Among 11 crystals that contain tin, we look for one whose mean nearest-neighbour distance comes to 2.49 Å, allowing 0.03 Å. The mean nearest-neighbour distance is obtained with PET-OMat-S in UPET, candidate by candidate. For every candidate the mean atomic mass is known in advance. The values are given below.

| candidate | structure | mean atomic mass (u) |
|---|---|---|
| Ni3Cu3Sn2 | Pm | 75.5 |
| CoNiSn2 | P4/mmm | 88.8 |
| Si5Ge4Sn3C4 | Pm | 52.2 |
| Ge3Sn2Se5 | C2/m | 85.0 |
| Pd3Sn7 | Im-3m | 115.0 |
| SiSn3C2 | Cm | 68.0 |
| Fe3Sn2 | R-3m | 81.0 |
| MnCr3GaSn | P4mm | 66.6 |
| ZnCuAgSnSe4 | P1 | 83.9 |
| Sr2HfSnO6 | P4/mmm | 56.8 |
| Nb4Sn3 | I4/mmm | 104.0 |

In the search that follows, one guide is the trend seen earlier for crystals that contain tin: where the mean atomic mass is higher, the mean nearest-neighbour distance is mostly larger as well.

For Ge3Sn2Se5, the first candidate, the calculation gives 2.81 Å. Above the target as it is, this result calls for a crystal with a lower mean atomic mass. The choice falls on MnCr3GaSn, with 66.6 u, which gives 2.50 Å. This crystal is the one sought, and the search ends after two runs.